We look among 11 films that contain indium for one with a surface energy of 0.874 J/m², within 0.020 J/m². The surface energy is calculated with PBE in VASP, one candidate after another.

Earlier calculations provide the mean nearest-neighbour distance of every candidate. These values are collected in the following table.

```
candidate           crystal structure    film  mean nearest-neighbour distance (Å)
In3As2P(11-20)                   P3m1   6.5 Å                               2.6163
InTl(10-10)                      R-3m   6.0 Å                               3.1469
Sc4InN5(110)                   I4/mmm   9.1 Å                               2.2073
GaInSbAs(010)                    Pmm2   6.6 Å                               2.6553
InAg3(11-20)                    P-6m2   7.7 Å                               2.8598
Al2Ga2InAs5(11-20)                R3m   4.1 Å                               2.4477
InAg(100)                        C2/m  12.2 Å                               2.9703
InAgAu3(11-20)                   P3m1   9.2 Å                               2.7885
InBi(100)                      P4/nmm   7.5 Å                               3.2528
In2Ge2O7(110)                    C2/m  10.6 Å                               1.8471
ScInN2(010)                      Pmmn   9.2 Å                               2.2534
```

Among films that contain indium, a larger mean nearest-neighbour distance mostly goes with a lower surface energy, as earlier results show. This tells us which candidates to try first. Our first calculation is for InAg3(11-20), and the result is 0.542 J/m². The result lies below the target, and we therefore turn to a crystal with a smaller mean nearest-neighbour distance: ScInN2(010), whose mean nearest-neighbour distance is 2.2534 Å. It gives 0.866 J/m². This is close enough to the target of 0.874 J/m², so this is the crystal we set out to find.